# A crystal with the target volume per atom among crystals that contain iridium

Which of these 14 crystals that contain iridium has a volume per atom of 14.7 Å³, within 0.3 Å³? I answered this with PBE calculations in VASP 6.6.1, one candidate after another.

Below are the candidates with their known mean atomic mass.

```
candidate	mean atomic mass (u)
TaIr3 (Cu3Au type)	189.4
Cr3Ir20C6 (Fm-3m)	140.4
CoIr (P4/mmm)	125.6
Co10NiIr (P3m1)	70.0
RhIr (P4/nmm)	147.6
Cr6IrRuN2 (P4/mmm)	63.3
CoNiIrSi6 (Imm2)	53.2
Ir5Sn7 (I4mm)	149.3
V3Fe2Ir (Pmma)	76.1
NiPtIr2Ge4 (Pm)	116.1
TbMn2Ir2B4 (P4_2)	77.4
Ni7IrSi4 (P-3m1)	59.6
TiAlIr (I4mm)	89.0
GaIr2Sb (P-6m2)	144.0
```

The choice is guided by earlier results for crystals that contain iridium, where a higher mean atomic mass has mostly come with a larger volume per atom.

I start with TbMn2Ir2B4, which gives 11.7 Å³. The result is too low. Next is CoIr, whose mean atomic mass is higher at 125.6 u, and it gives 12.6 Å³. Too low, so I move to a higher mean atomic mass and pick Ir5Sn7 (149.3 u). The result is 20.5 Å³. Going by a straight line through the last two results, the target lies near a mean atomic mass of 131.9 u. The closest remaining candidate is Cr3Ir20C6, at 140.4 u, which gives 12.8 Å³. The last two results define a straight line that reaches the target at a mean atomic mass of about 142.6 u. Of the candidates not yet calculated, GaIr2Sb (144.0 u) is closest, and its result is 18.4 Å³. I am closing this search without a match. From the results so far and the rule that guided the search, the crystal I am looking for should have a mean atomic mass between 140.4 u and 144.0 u, but none of the untried candidates falls in that range. The closest result was that of Cr3Ir20C6, at 12.8 Å³.